**Screening of crystals of three elements for a prescribed minimum direct gap**

The question is which of 11 crystals of three elements has a minimum direct gap equal to 0.851 eV to within 0.200 eV. Candidates are calculated one after another with mBJ, using VASP. The geometries are those obtained from an earlier relaxation with PBE+D3(BJ).

Candidates and their known mean atomic mass:

| candidate | mean atomic mass (u) |
|---|---|
| MgHfO3 (P4mm) | 50.16 |
| WMoS4 (R3m) | 68.01 |
| HfTiI8 (P2) | 124.16 |
| AlHO2 (Cmc2_1) | 15.00 |
| ZrHf3Se8 (P2/m) | 104.87 |
| MgSnO2 (P4mm) | 43.75 |
| CdSnO2 (P2_1/m) | 65.78 |
| ZnSnO2 (P4mm) | 54.02 |
| MgGeO3 (P4mm) | 28.99 |
| SiPbI6 (C2) | 124.59 |
| CdPbO2 (P2_1/m) | 87.90 |

Selection rule, valid for crystals of three elements: a higher mean atomic mass mostly indicates a smaller minimum direct gap, according to earlier results.

The search begins with MgGeO3, which gives 4.327 eV. Since the value exceeds the target, the search moves to a higher mean atomic mass. CdPbO2, at 87.90 u, gives 1.800 eV. Assuming a linear relation between the last two points gives 110.02 u. The remaining candidate closest to this in mean atomic mass is ZrHf3Se8 (104.87 u). Its value is 0.921 eV. This is the crystal that was looked for. No further candidates are examined.